Calculations with revPBE in VASP are used to find the volume per atom at which the pressure of Pd (bcc) equals 6.5 GPa within 2.0 GPa. Only the settings 13.912, 14.544, 15.176, 15.547, 15.809 and 16.441 Å³ are available for calculation, and no values in between can be run.

The search begins at 14.544 Å³, with a result of 15.1 GPa. It is known that a smaller volume means a higher pressure. Because the current value is too high, the next run used 15.809 Å³ and obtained −0.3 GPa. A straight line through the last two runs reaches the target at about 15.25 Å³. The nearest available setting, 15.176 Å³, gives 6.4 GPa. Since the result is within the tolerance, the search ends.

The table below lists every run described above, in the order in which they were made.

```json
[
  {"volume per atom (Å³)": 14.544, "pressure (GPa)": 15.1},
  {"volume per atom (Å³)": 15.809, "pressure (GPa)": -0.3},
  {"volume per atom (Å³)": 15.176, "pressure (GPa)": 6.4}
]
```